I look for a formation energy of -0.91 eV/atom, within 0.04 eV/atom, among 9 crystals that contain silicon. The calculations are done with SG4 in VASP 6.6.1, one crystal at a time.

Earlier calculations give me the volume per atom for each candidate, as follows.

| candidate | volume per atom (Å³) |
|---|---|
| BaSi2 (CdI2 type) | 24.1 |
| CuAgSi4Sb6 (Cm) | 26.9 |
| ZrTi3Si3Ge (Pm) | 15.5 |
| MgGa2SiAs4 (Aem2) | 22.9 |
| CuAgSi4P6 (Cm) | 18.2 |
| ZrHf3Si3Ge (Pm) | 17.0 |
| CuAgSi4As6 (Cm) | 21.1 |
| MgGa2SiAs4 (Ama2) | 23.0 |
| ZrTa3Si3Ge (Pm) | 15.8 |

Among crystals that contain silicon, a larger volume per atom has mostly gone with a higher formation energy in earlier results, so I let that steer the search.

My first choice is CuAgSi4Sb6, with a result of 0.23 eV/atom.

Since the value lies above the target, I choose a crystal with a smaller volume per atom. This is ZrTi3Si3Ge (15.5 Å³), which gives -0.89 eV/atom.

That is within the tolerance, so this is the crystal I was looking for.